The question is at which strain along [1-100] under uniaxial stress the band gap of AlGa5As5P (P3m1) reaches 1.080 eV, within 0.006 eV. This is answered by calculations with HSE06@PBE in GPAW. Structural relaxation was done separately with PBE, and the relaxed structures were used as input. Only a fixed set of settings can be used for the runs, namely 0, +0.5, +1 and +1.5 %.

At 0 %, a value of 1.210 eV is obtained. The first run was made at an extreme of the available settings, and its result was too high. Only settings on one side therefore remain, so +0.5 % was tried next. This gave 1.169 eV. The linear estimate based on the last two points is about +1.59 %. Since +1.5 % is the nearest setting that can be used, it was run next and yields 1.081 eV. With this, the tolerance is satisfied and the search was stopped.